# Finding the strain along [1-100] under uniaxial stress that gives ZrMoN2 (R-3m) its target density of states near the Fermi level

Task for ZrMoN2 (R-3m): tune the strain along [1-100] under uniaxial stress until the density of states near the Fermi level hits 0.54 states/eV per atom, within 0.01 states/eV per atom. All runs use PBE in VASP. The setup allows runs at 0, +1.5, +3 and +4.5 % and at no other settings.

First run at +3 %: 0.59 states/eV per atom. The result lies above the target. To find out which way to go, we run at 0 % and get 0.54 states/eV per atom. That is within the tolerance. The search takes two runs in total.